### Searching crystals of space group P-6m2 that contain nitrogen for a given elastic constant C12

Which of 14 crystals of space group P-6m2 that contain nitrogen has an elastic constant C12 of 206.08 GPa, within 4.00 GPa? The elastic constant C12 is calculated with PET-OMAD-S in UPET 0.3.1, one candidate at a time.

Earlier calculations give the formation energy of each candidate, as listed in the table below.

```
candidate  formation energy (eV/atom)
TaNb4CN4                        -1.16
TaW4CN4                         -0.53
Zr2HfN3                         -1.93
HfGeN2                          -0.55
Ga2CuSiN4                       -0.29
TaW2N3                          -0.65
ZrHfN2                          -1.93
Zr3HfN4                         -1.93
Zr3WN4                          -1.50
W3Mo5N8                         -0.52
Zr2HfNbN4                       -1.78
V3MoN4                          -1.23
TaNb3N4                         -1.36
TiMo3N4                         -0.91
```

For crystals of space group P-6m2 that contain nitrogen, earlier results show that formation energy and elastic constant C12 mostly rise together: a higher formation energy usually means a higher elastic constant C12. The choice follows from this.

1. For the first candidate, Zr3WN4, the calculation gives 161.26 GPa.
2. This is too low, so the next candidate should have a higher formation energy: TaNb3N4, with -1.36 eV/atom. It gives 176.42 GPa.
3. A linear estimate based on the last two results points to a formation energy of about -1.09 eV/atom. We take TaNb4CN4, whose formation energy of -1.16 eV/atom is closest among those left, and get 168.12 GPa.
4. The result for TaNb4CN4 moved away from the target, against the rule of thumb, so the formation energy is not all that counts. The search continues. Since the value is too low, we choose TiMo3N4, whose formation energy is higher, at -0.91 eV/atom. Its result is 181.16 GPa.
5. The linear estimate from the last two results is a formation energy of about -0.43 eV/atom. Of the crystals left, W3Mo5N8, at -0.52 eV/atom, is nearest, and it gives 236.51 GPa.
6. A straight line through the last two results puts the target at a formation energy of about -0.73 eV/atom. Among the remaining candidates, TaW2N3 comes nearest, with -0.65 eV/atom, and gives 206.78 GPa.

This crystal meets the target of 206.08 GPa within the tolerance, so it is the one we wanted.